### Adjusting the pressure to obtain a target minimum direct gap for SrCdF4 (R-3m)

We searched for the pressure that brought the minimum direct gap of SrCdF4 (R-3m) to 4.951 eV, within 0.020 eV, using PBE calculations performed with FLEUR. The geometries used here were taken from earlier relaxations with PBEsol. The grid of settings comprised 0, 4, 8 and 12 GPa only.

The search began at 0 GPa, where the value was 4.640 eV. Since the result from the extreme setting used first was too low, all remaining candidates lay on one side of it. The run with 8 GPa followed and yielded 4.914 eV. Proceeding further in the same direction, to 12 GPa, gave 5.018 eV. No available setting reproduced the target of 4.951 eV within the tolerance. It lay between the results for the neighbouring settings 8 GPa and 12 GPa. The better of these was 8 GPa, with 4.914 eV, and a straight line through both results crossed the target at approximately 9.4 GPa.